### Searching crystals of space group R-3 that contain germanium for a chosen Debye temperature

The task: find, among 8 crystals of space group R-3 that contain germanium, a crystal whose Debye temperature comes within 10 K of 302 K. UPET computes one candidate after the other with PET-OMAD-S. The following table gives the known mean atomic mass of each candidate.

<table>
<tr><th>candidate</th><th>mean atomic mass (u)</th></tr>
<tr><td>ZnGeO3</td><td>37.2</td></tr>
<tr><td>CdGeO3</td><td>46.6</td></tr>
<tr><td>Ge</td><td>72.6</td></tr>
<tr><td>CaMgGe2O6</td><td>30.6</td></tr>
<tr><td>Li2WGeO6</td><td>36.6</td></tr>
<tr><td>MgGeS3</td><td>38.6</td></tr>
<tr><td>MgGeO3</td><td>29.0</td></tr>
<tr><td>MgGeSe3</td><td>66.8</td></tr>
</table>

For crystals of space group R-3 that contain germanium, earlier results link the two properties in opposite directions: where the mean atomic mass is higher, the Debye temperature is mostly lower. That pattern steers the search.

For Li2WGeO6, the first candidate, the calculation returns 623 K.

That is too high, so we pick a crystal with a higher mean atomic mass: Ge, with 72.6 u. It gives 301 K.

After two runs, Ge delivers 301 K and meets the target.